We searched among 13 crystals of three elements for one with a volume per atom of 25.391 Å³, within 0.800 Å³, calculating the volume per atom of one candidate at a time with SevenNet-l3i5 in SevenNet 0.13.0. Before any runs were made, the mean atomic mass of every candidate was available, and the table listed it.

| candidate | structure | mean atomic mass (u) |
|---|---|---|
| K3TlCl4 | Pm-3m | 58 |
| La2NiO4 | I4/mmm | 57 |
| Zn2CuO3 | I4/mmm | 40 |
| Ba2SO | Pmma | 81 |
| Si3Sn4C | P3m1 | 71 |
| Ga2Ni3Sn2 | Cm | 79 |
| Mg2TiO4 | I-42d | 23 |
| Sc4AlN5 | I4/mmm | 28 |
| CdSn2Te3 | P-3m1 | 122 |
| Zr2HfN3 | I4/mmm | 67 |
| FeNiPt | P3m1 | 103 |
| MnCdS2 | P3m1 | 58 |
| VSi2C3 | P3m1 | 24 |

Among crystals of three elements, earlier results showed that the volume per atom was mostly larger where the mean atomic mass was higher. The search followed this trend.

Starting with VSi2C3, we found a volume per atom of 10.801 Å³. Since the value was below the target, the search moved to a higher mean atomic mass with Si3Sn4C, at 71 u, which gave 25.047 Å³. With the value inside the tolerance around the target of 25.391 Å³, this crystal was the answer, found after two runs.